One candidate at a time, calculations with PBE in VASP 6.6.1 determine the bulk modulus until one of 13 crystals that contain iodine gives 40.72 GPa within 1.00 GPa. Earlier calculations give the formation energy of each candidate, as the following table lists.

| candidate | structure | formation energy (eV/atom) |
|---|---|---|
| Sr2TlAsI2 | P-6m2 | -1.17 |
| TlI | rock salt | -0.78 |
| Li4I3Cl | Pm-3m | -1.38 |
| Mg2CdPI2Cl | P4/mmm | -0.71 |
| Na3CuI4 | P-43m | -1.03 |
| Cs4IBr3 | Im-3m | -1.78 |
| Cu2IBr | Pmc2_1 | -0.28 |
| NaLaSbI | P4/mmm | -1.18 |
| CsK3I2Br2 | I4/mmm | -1.69 |
| Ca4TeCI2 | C2/m | -1.04 |
| LiPbI3 | cubic perovskite | -0.66 |
| Cs4HI2F | Cmmm | -1.46 |
| AgI | zinc blende | -0.37 |

For crystals that contain iodine, earlier results link a higher formation energy to a higher bulk modulus in most cases. The choice of the next candidate follows this trend. The search starts with LiPbI3, whose bulk modulus comes out at 14.88 GPa. That is too low, so the next candidate has a higher formation energy: Cu2IBr, with a formation energy of -0.28 eV/atom. It gives 40.06 GPa. The crystal therefore fits the target, which ends the search.